A search among crystals of 5 elements for a wanted minimum direct gap

Calculations with PBEsol in VASP 6.6.1 are used to search 9 crystals of 5 elements. The target is a minimum direct gap of 1.54 eV, with a tolerance of 0.09 eV. One candidate is calculated at a time.

Each candidate's formation energy is available from earlier calculations. These values appear in the table that follows.

\begin{tabular}{lr}
\hline
candidate & formation energy (eV/atom) \\
\hline
CaTiSnPbO6 (F-43m) & -2.316 \\
Na2CdSnSe3S (Cm) & -0.686 \\
Y3CuTeSeS3 (P-6) & -1.189 \\
MgZnGa2In2O8 (Pm) & -1.921 \\
MgAl3GaCdO8 (R3m) & -2.594 \\
Ba2Ca2BiPS (I4mm) & -1.284 \\
BaCdWMoO8 (I-4) & -2.206 \\
SrHfSnPbO6 (P4/mmm) & -2.473 \\
MgAlGa3CdS8 (R3m) & -0.820 \\
\hline
\end{tabular}

Earlier results suggest a rule that holds for crystals of 5 elements. Where the formation energy is higher, the minimum direct gap is mostly smaller. We follow this rule in choosing candidates. A first calculation, for Ba2Ca2BiPS, gives a minimum direct gap of 0.32 eV. The result lies below the target. We therefore turn to a crystal with a lower formation energy: BaCdWMoO8, at −2.206 eV/atom. Its value is 2.59 eV. The last two results define a straight line. It reaches the target at a formation energy of about −1.780 eV/atom. Among those left, MgZnGa2In2O8 is closest, at −1.921 eV/atom, and gives 1.62 eV. This is the crystal we were looking for.